### Finding a crystal with a target ionisation energy among films with (11-20) faces

Among 10 films with (11-20) faces, I looked for one with an ionisation energy of 6.23 eV (within 0.06 eV), calculating candidates one by one with PBE in CP2K 2026.2. Structural relaxation was carried out separately, with PBEsol, prior to these calculations.

From earlier calculations, the band gap is already available for all candidates:

| candidate | crystal structure | film | band gap (eV) |
|---|---|---|---|
| HfCdO3(11-20) | R3c | 8.3 Å | 2.27 |
| GaAlN2(11-20) | R3m | 6.3 Å | 2.08 |
| Mg3Zn5Sn2O10(11-20) | – | 8 Å, Sn at the surface | 1.89 |
| WSiC2(11-20) | P3m1 | 7.7 Å | 0.00 |
| Y3AlN4(11-20) | R-3m | 8.3 Å | 0.53 |
| Hg2SeS(11-20) | P3m1 | 4.3 Å | 1.52 |
| In3Sb2As(11-20) | P3m1 | 4.5 Å | 1.22 |
| GeSnTe2(11-20) | R3m | 6.4 Å | 0.36 |
| Si2Ge(11-20) | P3m1 | 5.9 Å, H-capped | 1.56 |
| MgSiN2(11-20) | P3m1 | 6.2 Å | 1.93 |

Earlier results for films with (11-20) faces show that those with a larger band gap mostly also have a higher ionisation energy, and this is used to guide the choice of candidates.

1. The first candidate is In3Sb2As(11-20), with a calculated ionisation energy of 4.92 eV.
2. Too low, so HfCdO3(11-20) was next, as its band gap of 2.27 eV is larger. The result was 6.27 eV.

With this result, the crystal sought has been found, after two runs.